For PbTe (NiAs type), the strain along [0001] under uniaxial stress is varied until the minimum direct gap reaches 0.442 eV, within 0.010 eV. Each value comes from HSE06 in VASP. Runs are only possible at the settings -2, -1, 0, +1 and +2 %.

The first run, at 0 %, gives 0.502 eV. That is too high, and one run does not show which way to go, so a second run is made at +2 %. It gives 0.629 eV. A straight line through the last two runs reaches the target at about −0.9 %. The nearest available setting is −1 %, which gives 0.435 eV. This matches the target of 0.442 eV within tolerance. The search stops after three runs.